## BaTiO3 (P4mm): the biaxial strain in the (100) plane required for a given density

The biaxial strain in the (100) plane at which the density of BaTiO3 (P4mm) reaches 6.04 g/cm³, within 0.01 g/cm³, was determined by calculations with r2SCAN+SOC in the unnamed code. No runs can be made at settings other than -1, -0.5, 0, +0.5 and +1 %.

At -0.5 %, the first run gave 6.01 g/cm³. So far the value is too low. The next setting, -1 %, was picked on the side indicated by the fact that stretching a crystal usually lowers its density, and it gave 6.05 g/cm³. The tolerance is met by this value, so the search was concluded.